A survey of crystals that contain iridium for a chosen density

To find which of 11 crystals that contain iridium reaches a density of 8.9 g/cm³ within 0.4 g/cm³, the candidates are calculated one after another with the unnamed plane-wave code at the r2SCAN level. The table below gives the mean atomic mass of each candidate, which is known beforehand.

```
candidate         structure  mean atomic mass (u)
TiNi6Ir2Si3              Pm                    72
Ti2NiIrGe2           Pmn2_1                    82
Ir2W            cubic Laves                   189
ZrIr6Si3Ge3           P-6m2                   119
NbIr3            Cu3Au type                   167
LiIr2Si             Heusler                   105
Ti3Al3Co2IrRu3         Imm2                    70
Ti3Ir3SiGe2              P3                    99
CuIr                WC type                   128
TiIr2Mo5              P-4m2                   114
Ir5Ru                  C2/m                   177
```

Earlier results for crystals that contain iridium show that those with a higher mean atomic mass mostly have a higher density, and this trend guided the choice of candidates. Calculated first, LiIr2Si has a density of 14.5 g/cm³. Too high a result leads next to Ti3Al3Co2IrRu3, whose mean atomic mass of 70 u is lower, and the calculation gives 8.7 g/cm³. As this result meets the target within the tolerance, this crystal is the one being looked for, and the search was complete after two runs.